**Selecting from crystals of four elements by shear modulus**

Goal: a shear modulus of 28.3 GPa (tolerance 2.0 GPa) among 11 crystals of four elements. Method: CHGNet 0.3.0+D3(BJ) in the chgnet package, one candidate per run. I start from the volume per atom of the candidates, which earlier calculations have already determined. The values are listed below.

| candidate | volume per atom (Å³) |
|---|---|
| ZrHfMo2O8 (P2/m) | 10.722 |
| ZnCdSeS (P3m1) | 23.894 |
| KMnTlF4 (I4mm) | 17.215 |
| Li2TaSbO6 (R3) | 11.127 |
| CsKMnF4 (I4mm) | 18.447 |
| Sc3In3WO12 (R3) | 12.008 |
| RbKMnF4 (I4mm) | 17.444 |
| Lu2NbVO8 (C2) | 11.668 |
| LiV4BiO12 (P-1) | 11.864 |
| Li2TaAsO6 (R3) | 10.278 |
| MgZnSeS (P3m1) | 22.562 |

For crystals of four elements, earlier results show that a larger volume per atom mostly goes with a lower shear modulus, and I choose the next candidate on that basis. I started with ZrHfMo2O8 and obtained 81.5 GPa. The result is above the target. Next came MgZnSeS, with a larger volume per atom of 22.562 Å³, which gave 10.3 GPa. A straight line through the last two results puts the target at a volume per atom of about 19.569 Å³. Of the remaining candidates, CsKMnF4 comes nearest (18.447 Å³), and it gave 14.0 GPa. The result is below the target. Next came KMnTlF4, with a smaller volume per atom of 17.215 Å³, which gave 13.4 GPa. The result for KMnTlF4 moved away from the target, against the rule of thumb, so volume per atom alone does not settle the matter. I continued the search. To bring the value up, I picked LiV4BiO12, with a smaller volume per atom (11.864 Å³), and got 26.9 GPa. This crystal is the one I was looking for.